Finding the pressure that sets the lattice parameter c of Ti (hcp)

The task is to find the pressure at which Ti (hcp) has a lattice parameter c of 4.5497 Å, within 0.0060 Å. Each trial is a PBEsol calculation in the unnamed code. It should be borne in mind that the computations are limited to 0, 3, 6, 9 and 12 GPa.

The first run, at 0 GPa, gives 4.5854 Å. Our value is too high at this stage. Since pressure usually shortens the lattice parameters, the next setting to try is 6 GPa, and it gives 4.5188 Å. Drawing a straight line through the two most recent results, we expect the target near 3.2 GPa. We therefore run at 3 GPa, the closest setting to hand, and obtain 4.5507 Å. This lies within the tolerance, so we are finished after three runs.